Finding the biaxial strain in the (001) plane at which LiAu3 (I4/mmm) reaches a target Fermi velocity

Problem: for LiAu3 (I4/mmm), which biaxial strain in the (001) plane brings the Fermi velocity to 9.92 ×10⁵ m/s within 0.04 ×10⁵ m/s? Each trial is a PBE calculation in GPAW. Only the settings 0, +0.75, +1.5 and +2.25 % can be used for runs.

We begin at 0 % and obtain 10.73 ×10⁵ m/s.

Too high already at the end setting: this leaves only the settings on one side. Trying +0.75 % next gives 10.43 ×10⁵ m/s.

The last two runs, joined by a straight line, meet the target at about +2.02 %. At +2.25 %, the nearest setting, the result is 9.95 ×10⁵ m/s.

This is within the tolerance, and the search stops here, after three runs.